## Screening crystals that contain oxygen for band gap

Among 9 crystals that contain oxygen, one with a band gap of 2.0 eV within 0.1 eV is sought. Candidates are calculated one after another using LDA in VASP.

Earlier calculations give the formation energy of each candidate, as listed in the following table.

```
candidate    structure  formation energy (eV/atom)
Lu6AlGaO12         R-3                       -3.67
Sc2ZnSiO6         I4/m                       -3.01
SrCaNb2O6       P4/mmm                       -3.23
LaGdO3            P3m1                       -3.82
HfMoCO            P3m1                       -1.21
Ga2CdSnO6        P-6m2                       -1.51
Cr3MoO12          Cmmm                       -1.75
Ga2Cd3SiO8          Cm                       -1.87
ZrSi2GeN4O2         P1                       -1.70
```

Earlier calculations on crystals that contain oxygen indicate that formation energy and band gap mostly move in opposite directions: a higher formation energy usually accompanies a smaller band gap. The candidates are chosen accordingly.

1. The search begins with HfMoCO, whose band gap comes out as 0.0 eV.
2. Since the result is too low, Ga2Cd3SiO8 is chosen next for its lower formation energy (-1.87 eV/atom). Its calculation yields 0.8 eV.
3. Joining the two latest results by a straight line gives a formation energy of roughly -2.86 eV/atom for the target. Among those left, Sc2ZnSiO6 (-3.01 eV/atom) is nearest, and its result is 2.0 eV.

This crystal is therefore the one sought, and the search ends.